The task was to find a crystal with a density of 12.1 g/cm³, within 0.4 g/cm³, among 13 crystals that contain iridium. Calculations used PBE in VASP, one crystal after another. The table below lists the known mean atomic mass of each candidate.

```
candidate	mean atomic mass (u)
Ni2Ir (antifluorite)	103.2
PdIr3B (P6/mmm)	138.8
AlIr3Ge (Pm-3m)	135.3
V2Ir (cubic Laves)	98.0
EuAlIr (P-6m2)	123.7
IrRu2 (P6/mmm)	131.5
Y3Ir (Pnma)	114.7
IrF (P4/mmm)	105.6
IrP (CsCl type)	111.6
GaIr5 (P-3m1)	171.8
Au2Ir (cubic Laves)	195.4
IrC (P4/nmm)	102.1
NaIrRe4 (F-43m)	160.0
```

We relied on a trend seen in crystals that contain iridium. Where the mean atomic mass was higher, the density was mostly higher too. The next candidate was picked on that basis.

First came IrP. Its density was 13.4 g/cm³. Too high. The next candidate needed a lower mean atomic mass. IrC had 102.1 u and gave 14.4 g/cm³. This time the rule of thumb failed. IrC was further from the target. So mean atomic mass was not all that counted, and we continued. Since the result is too high, the next candidate has a lower mean atomic mass. We choose V2Ir (98.0 u) and obtain 12.1 g/cm³. This crystal met the target of 12.1 g/cm³. The search ended.